Selecting a crystal from films that contain cadmium by its ionisation energy

Goal: one of 11 films that contain cadmium with an ionisation energy of 4.94 eV, within 0.04 eV. Candidates are calculated singly with PBEsol in GPAW with local orbitals. I list below the known band gap of the candidates, as obtained in earlier calculations.

| candidate | crystal structure | film | band gap (eV) |
|---|---|---|---|
| Cd5Te2S3(110) | – | 10 Å, Te at the surface | 0.9 |
| ZnCdTeSe(11-20) | P3m1 | 8.5 Å | 1.6 |
| Cd5S3O2(110) | – | 10 Å, O at the surface | 0.7 |
| MgCdTe2(11-20) | R3m | 6.9 Å | 1.9 |
| Zn2Cd3S5(010) | Cm | 5.9 Å | 2.0 |
| MgCdS2(110) | P4/mmm | 10.6 Å | 0.4 |
| CdS(11-20) | wurtzite | 8.3 Å | 1.9 |
| CdSe(10-10) | wurtzite | 7.5 Å | 1.4 |
| CdHgTeS(11-20) | P3m1 | 4.4 Å | 2.0 |
| MgCdSeS(11-20) | – | 8 Å, Se at the surface | 2.1 |
| Zn2CdTe2Se(11-20) | P3m1 | 6.4 Å | 1.8 |

The choice follows what earlier results show for films that contain cadmium, namely that the ionisation energy tends to rise with the band gap.

The search begins with CdHgTeS(11-20). Its ionisation energy is 5.53 eV.

That is too high, so I take a crystal with a smaller band gap next: Cd5Te2S3(110), whose band gap is 0.9 eV. It gives 4.94 eV.

That matches the target of 4.94 eV within the tolerance, and I stop after two runs.